Among 13 crystals of four elements, you look for an effective electron mass of 0.388 mₑ, with a tolerance of 0.040 mₑ. The calculations run one by one in Quantum ESPRESSO with PBEsol.

Previous calculations supply the minimum direct gap of all candidates, listed below.

```
candidate    structure  minimum direct gap (eV)
SrY2TiO6           R32                     2.40
MgZn3CdTe5         R3m                     0.94
Al3In2As2P3        R3m                     1.37
Cs2BrClO6           Cm                     4.00
AlGaInAs3           Cm                     0.48
Pb3TeSeS          P3m1                     0.35
SrAlSiH           P3m1                     1.29
K2Hg3Ge2S8          C2                     1.97
AlGa3SbAs3        Pmm2                     0.30
Mg2Cd2HgTe5        R3m                     0.46
Mg4SiSnO8        F-43m                     3.18
Cs2AgAuCl6      I4/mmm                     0.53
NaV4SbO12          P-1                     1.53
```

The choice follows a trend from earlier results for crystals of four elements. Where the minimum direct gap is larger, the effective electron mass is mostly larger as well.

For Pb3TeSeS, the first candidate, you obtain 0.117 mₑ. The value is too low. Next is Cs2AgAuCl6, whose minimum direct gap of 0.53 eV is larger, and the result is 0.257 mₑ. Since the value falls short of the target, MgZn3CdTe5 comes next, with a larger minimum direct gap of 0.94 eV. It gives 0.088 mₑ. The result for MgZn3CdTe5 moves away from the target, against the rule of thumb, so the minimum direct gap is not all that counts. The search continues. Since the value falls short of the target, SrAlSiH comes next, with a larger minimum direct gap of 1.29 eV. It gives 0.244 mₑ. A straight line through the last two results puts the target at a minimum direct gap of about 1.61 eV. Of the candidates left, NaV4SbO12 comes nearest with 1.53 eV, and it gives 3.632 mₑ. Joining the last two results by a straight line, you expect the target at a minimum direct gap of about 1.30 eV. You pick Al3In2As2P3, at 1.37 eV, and get 0.355 mₑ. The value is close enough to 0.388 mₑ, so this crystal is the answer.